### Reaching a set band gap in InSe (P6_3/mmc) by varying the biaxial strain in the plane normal to [001]

Goal: find the biaxial strain in the plane normal to [001] at which InSe (P6_3/mmc) has a band gap of 0.37 eV (±0.02 eV). All runs used PBE+D3(BJ) in the unnamed plane-wave code. Runs are only available at -0.45, -0.31, 0, +0.54 and +4.36 %.

A first run at −0.45 % gives 0.45 eV.

The value from the first run, at the edge of the available settings, is too high. That leaves one direction only, and 0 % gives 0.37 eV.

That is close enough, so the search stops after two runs.